Among 8 crystals of three elements, one with a band gap of 3.6 eV is sought. The tolerance is 0.1 eV. Candidates are calculated one after another with LDA in GPAW 26.7.0. The crystal structures had been relaxed with PBE before these calculations. The table below lists the known mean atomic mass of each candidate.

```
candidate  structure  mean atomic mass (u)
Cu3AuSn4       P-3m1                107.81
Ge2N2O        Cmc2_1                 37.85
TiSnO4        P2_1/c                 38.43
AlGaO3           R3c                 28.94
VBiSe4            Cm                 95.97
In2CuSn        P-3m1                102.97
Ga4Sb3As       P-4m2                 89.89
Ga5AsP4           Cm                 54.74
```

Within crystals of three elements, the band gap is mostly smaller where the mean atomic mass is higher. This rule from earlier results directs the search.

The first run is for VBiSe4. It gives 0.0 eV. Too low a value calls for a lower mean atomic mass. The next candidate is AlGaO3, at 28.94 u. The result is 3.6 eV. The target of 3.6 eV is reached within the tolerance. This crystal is the answer, found after two runs.